Target minimum direct gap: a search among crystals of four elements

The aim is to find, among 12 crystals of four elements, one with a minimum direct gap of 0.700 eV within 0.100 eV. Candidates are calculated one by one using N12 in VASP.

The candidates and their formation energy, as found in earlier calculations, are as follows.

```
candidate           formation energy (eV/atom)
AlGaInAs3 (P3m1)                         -0.25
Ga2In2AsP3 (Pmm2)                        -0.27
HfTiZn2O6 (R3)                           -2.48
AlGaInN3 (P3m1)                          -0.40
Zn2Si2As3P (C2)                          -0.20
TiZn2SnO6 (R3)                           -1.95
LiIn3P2Te2 (P-4m2)                       -0.33
AlAgSiS4 (I-4)                           -0.65
NaIn3P2Te2 (P-4m2)                       -0.30
Zr2GeSnO8 (I-4)                          -2.55
KIn3P2Te2 (P-4m2)                        -0.31
NaCu2SbS4 (I-42m)                        -0.35
```

For crystals of four elements, earlier calculations indicate that a smaller minimum direct gap mostly accompanies a higher formation energy. The candidates are ranked accordingly. First, AlGaInAs3 is calculated, giving 0.269 eV. Too low. The next choice is AlAgSiS4, whose formation energy of -0.65 eV/atom is lower, and it yields 3.421 eV. Drawing a straight line through the two most recent results points to a formation energy near -0.30 eV/atom. We therefore try NaIn3P2Te2 (-0.30 eV/atom) and obtain 0.548 eV. The last result is short of the target, so the search moves to AlGaInN3, which has a lower formation energy (-0.40 eV/atom). It returns 1.035 eV. Since the value is too high, KIn3P2Te2 is tried next because of its higher formation energy of -0.31 eV/atom. Its result is 0.474 eV. Since the value is too low, NaCu2SbS4 is tried next because of its lower formation energy of -0.35 eV/atom. Its result is 0.681 eV. That matches the target within the tolerance, and the search stops.